Question: at which strain along [11-20] under uniaxial stress does the mean nearest-neighbour distance of ZnGeO3 (R3c) reach 1.8998 Å, within 0.0005 Å? Answered with PBEsol calculations in the unnamed code. Only the settings -2, -1, 0, +1 and +2 % are open for runs.

The first run, at 0 %, gives 1.8985 Å. The last result is too low, and stretching a crystal usually moves its atoms apart. The next run therefore uses +2 % and gives 1.9012 Å.

Drawing a straight line through the last two results gives about +1.0 %. +1 % is the nearest setting and yields 1.8999 Å. That is near enough to 1.8998 Å, so the search ends after three runs.